Target transverse speed of sound among crystals that contain copper

Candidates are taken from 13 crystals that contain copper and calculated one by one with SevenNet 0.13.0 at the SevenNet-0 level, until one has a transverse speed of sound within 0.040 km/s of 2.003 km/s.

Known values of mean atomic mass for all candidates:

| candidate | mean atomic mass (u) |
|---|---|
| CoCuMo2 (P4/mmm) | 78.59 |
| Ba2SrCaCu4Bi4 (C2/m) | 124.37 |
| Cu2AuSn3 (P6_3/mmc) | 113.37 |
| TlCu2BSe4 (I-4) | 82.27 |
| In2CuPSe2 (I-4m2) | 80.35 |
| K2Na3CuSb2 (R3m) | 56.78 |
| Co5Cu3 (R-3m) | 60.66 |
| NaCoCuS2 (P3m1) | 41.92 |
| Na2CuGe2O6 (P2_1/c) | 31.89 |
| CaCu2Sn2 (C2/m) | 80.92 |
| In2CuAu (Cmmm) | 122.54 |
| CuIr (P-3m1) | 127.88 |
| Cu2AgAu (Pmm2) | 107.98 |

Earlier results for crystals that contain copper show that those with a higher mean atomic mass mostly have a lower transverse speed of sound. This guides the choice of candidates.

1. The search starts with Cu2AgAu, which gives 1.473 km/s.
2. Too low. Next candidate with a lower mean atomic mass: Co5Cu3 (60.66 u), result 2.396 km/s.
3. Fitting a straight line to the last two points gives a mean atomic mass of about 80.81 u. CaCu2Sn2, at 80.92 u, is the nearest match left. It yields 1.506 km/s.
4. A straight line through the last two results puts the target at a mean atomic mass of about 69.61 u. Of the candidates left, CoCuMo2 comes nearest, at 78.59 u, and it gives 2.019 km/s.

The crystal sought has been found, after four runs.